Target: a density of 10.529 g/cm³ for Hf2NbVC4 (Pmmm), within 0.020 g/cm³. I vary the biaxial strain in the (001) plane and calculate with PBEsol, using GPAW. Only -3, -2, -1 and 0 % can be computed, so I stay with those.

The first run, at 0 %, gives 10.224 g/cm³.

Current result: too low. Because stretching a crystal usually lowers its density, the next setting is -1 %. It gives 10.371 g/cm³.

From a straight line through the last two runs: about -2.1 %. Next run at -2 %, the closest I can use. Result: 10.521 g/cm³.

This result is within the tolerance, so no further runs are needed.